The aim is to find the biaxial strain in the (0001) plane at which the volume per atom of CuIr (WC type) reaches 13.49 Å³, to within 0.02 Å³. The volume per atom is calculated with PET-OMat-S in UPET. Calculations are available only at the following settings: 0, +0.75, +1.5 and +2.25 %.

At +2.25 %, the first run yields 13.88 Å³. Because stretching a crystal usually gives it more volume, a value that is too high points the search towards +0.75 %, where the result is 13.62 Å³.

The last two runs, joined by a straight line, point to about 0.00 %. The nearest setting that can be used is 0 %, giving 13.50 Å³. As this falls within the tolerance, the search is complete.

For reference, the runs described above are tabulated here in the order in which they were performed.

\begin{tabular}{lr}
\hline
strain (\%) & volume per atom (Å³) \\
\hline
2.25 & 13.88 \\
0.75 & 13.62 \\
0 & 13.50 \\
\hline
\end{tabular}